### Searching crystals of space group Imm2 for a target volume per atom

Among 10 crystals of space group Imm2, which one comes to a volume per atom of 25.541 Å³, within 0.900 Å³? To find out, PBE calculations are run in the unnamed plane-wave code, one crystal at a time.

We already have the mean atomic mass for all candidates, as listed here.

| candidate | mean atomic mass (u) |
|---|---|
| Be3Te2S | 52.38 |
| GaAs | 72.32 |
| HgTe | 164.09 |
| In2Te3 | 122.49 |
| GaF | 44.36 |
| Al2InAs3 | 65.59 |
| Zn5S3O2 | 45.51 |
| TaBi | 194.96 |
| GeN | 43.32 |
| RhN | 58.46 |

To choose among the candidates, we use what earlier results show for crystals of space group Imm2: a higher mean atomic mass mostly comes with a larger volume per atom.

First calculated: RhN, giving 12.161 Å³. Below the target. Next is In2Te3, with a mean atomic mass of 122.49 u, which is higher. The calculation gives 38.702 Å³. Above the target. Next is Al2InAs3, with a mean atomic mass of 65.59 u, which is lower. The calculation gives 25.294 Å³. The result is within the tolerance. This is the crystal we were searching for.